### Search for the biaxial strain in the (001) plane that gives GaB2PN2 (I-4m2) the wanted minimum direct gap

For GaB2PN2 (I-4m2), the biaxial strain in the (001) plane was sought at which the calculated minimum direct gap equals 0.766 eV within 0.008 eV. All runs used PBEsol+D3 in GPAW. At -1.2, 0, +1.2 and +2.4 %, and at no other setting, runs could be performed.

A value of 0.791 eV is obtained in the first run, at +1.2 %. To see which way to move from a value that is too high, the setting is changed to -1.2 %, where the result is 0.705 eV. A linear estimate from the last two points puts the target near +0.5 %, so the next run is at 0 %, the closest available setting. It yields 0.749 eV. The settings 0 % and +1.2 % are neighbours among those available, and the target of 0.766 eV lies between their results. Neither result is within the tolerance, however. The closer of the two is 0 %, with 0.749 eV, and a straight line between the two results reaches 0.766 eV at about +0.5 %.